Task: find the biaxial strain in the (0001) plane at which MoC (WC type) has a volume per atom of 10.20 Å³ ± 0.02 Å³, using mBEEF in VASP 6.6.1. Calculations are limited to the settings -0.75, 0, +0.75 and +1.5 %.

A first calculation at -0.75 % yields 10.07 Å³.

So far the result is too low, and stretching a crystal usually gives it more volume. The search therefore moves to +0.75 % and obtains 10.32 Å³.

A straight line through the last two runs reaches the target near +0.03 %. The nearest available setting is 0 %, which gives 10.20 Å³.

Done: 0 % gives 10.20 Å³, within the tolerance.